Which of the crystals of space group Pm-3m that contain carbon has the shear modulus I am after

Question for this entry: which of the 10 crystals of space group Pm-3m that contain carbon reaches a shear modulus of 64.5 GPa (within 7.0 GPa)? Each candidate gets its own PBEsol calculation in Quantum ESPRESSO 7.5.

Earlier calculations give the following formation energies for the candidates:

| candidate | formation energy (eV/atom) |
|---|---|
| Zr3HfCN3 | -1.74 |
| HfNb3CN3 | -1.26 |
| HfNb3C4 | -0.73 |
| ZnNi3C | -0.09 |
| HfTa3CN3 | -1.21 |
| Ta3AlC | -0.14 |
| Hf4C3N | -1.31 |
| HfTi3CN3 | -1.72 |
| Zr3NbC4 | -0.86 |
| La3InC | -0.32 |

From what I have seen before for crystals of space group Pm-3m that contain carbon, the shear modulus tends to fall as the formation energy rises. I pick candidates on that basis.

First run: HfTi3CN3, with a shear modulus of 204.9 GPa. The result is above the target, so I picked HfNb3C4, with a higher formation energy of -0.73 eV/atom. Result: 213.2 GPa. The result for HfNb3C4 moved away from the target, against the rule of thumb, so the formation energy is not all that counts. To bring the value down I chose ZnNi3C, whose formation energy of -0.09 eV/atom is higher. Its result is 68.2 GPa. Close enough to 64.5 GPa. This is the one.